Among 14 crystals that contain vanadium, one with a formation energy of −2.702 eV/atom ± 0.100 eV/atom is sought. Each candidate is calculated in turn, using PBE in SIESTA.

Candidates and their known mean atomic mass:

```
candidate          mean atomic mass (u)
V2MnCoSb2 (R3m)                      77
MgVAsP (P-3m1)                       45
VAl3 (I4/mmm)                        33
MgVAs2 (P6_3/mmc)                    56
YV3O6 (R3)                           34
VMoN2 (P3m1)                         44
HfVNi6 (P-6m2)                       73
VWO4 (Pmma)                          50
VCoRuSi6 (I4mm)                      42
NaVZnO4 (Cmcm)                       29
Zr2V2ReW (C2/m)                     109
Ti4V2CN (P-3m1)                      40
TiV2WS8 (C2/m)                       49
TiVO4 (Cmmm)                         27
```

Earlier results for crystals that contain vanadium show that those with a higher mean atomic mass mostly have a higher formation energy. This guides the choice of candidates. TiV2WS8 is calculated first: −0.854 eV/atom. Above target. TiVO4, whose mean atomic mass is lower at 27 u, gives −2.749 eV/atom. This is the crystal that was sought. The search ends.